# Matching a wanted formation energy among crystals of space group P2_1/m

Among 12 crystals of space group P2_1/m, we seek one whose formation energy is -1.139 eV/atom, within 0.060 eV/atom. Calculations with PBE+D3(BJ) in GPAW check the candidates one at a time. The mean nearest-neighbour distance of every candidate is already known from earlier calculations. Here they are.

```
candidate,mean nearest-neighbour distance (Å)
SbPO4,1.635
BiSbTe3,3.022
CaMgCd2Cl8,2.604
TiMoTe4,2.728
CuAgI2,2.702
ZrSeS,2.587
GeSeS,2.462
WMoTe4,2.732
W2TeSe3,2.565
InSbTe2Se,2.867
MgHgI4,2.774
HfS3,2.342
```

Earlier results for crystals of space group P2_1/m show a pattern. Those with a larger mean nearest-neighbour distance mostly have a higher formation energy. This guides the choice of the next candidate.

We start with WMoTe4. The result is -0.177 eV/atom. That is too high. So the next crystal should have a smaller mean nearest-neighbour distance. We pick HfS3, with 2.342 Å. It gives -1.369 eV/atom. A straight line through the last two results puts the target at a mean nearest-neighbour distance of about 2.417 Å. Of the crystals left, GeSeS comes closest, at 2.462 Å. It gives -0.259 eV/atom. So the search comes up empty. The wanted mean nearest-neighbour distance should sit between 2.342 Å and 2.462 Å. That follows from the results so far and from the rule that guided the search. But none of the remaining candidates lies in that range. The closest was HfS3, with -1.369 eV/atom.